The aim is to find the biaxial strain in the (100) plane at which the volume per atom of HfTi3O8 (C2/m) reaches 10.98 Å³, within 0.02 Å³. This is determined by calculations with PET-MAD-S 1.6 in UPET. Runs can be performed at -2, -1, 0, +1 and +2 %, and at no other setting.

A first calculation at 0 % gives 10.93 Å³. It is known that stretching a crystal usually gives it more volume. As the value was too low, the search moved to +1 %, and the result was 11.01 Å³. Neither 0 % nor +1 % gives a result within the tolerance of the target value, although the target of 10.98 Å³ lies between their results and no setting lies between them. The best available result is 11.01 Å³, at +1 %. By linear interpolation, the target would be reached near +0.6 %.